We calculate the mean nearest-neighbour distance of ZrHf2Al (Pmm2) with PET-MAD-S 1.6 in UPET at several values of the biaxial strain in the (010) plane until it equals 2.996 Å within 0.003 Å. The calculations can be run at -1.6, -0.8, 0, +0.8 and +1.6 % and at no other setting.

The first run, at 0 %, gives 3.046 Å. The value is too high. Since stretching a crystal usually moves its atoms apart, the next setting is -1.6 %, which gives 2.996 Å. This lies within the tolerance. Done after two runs.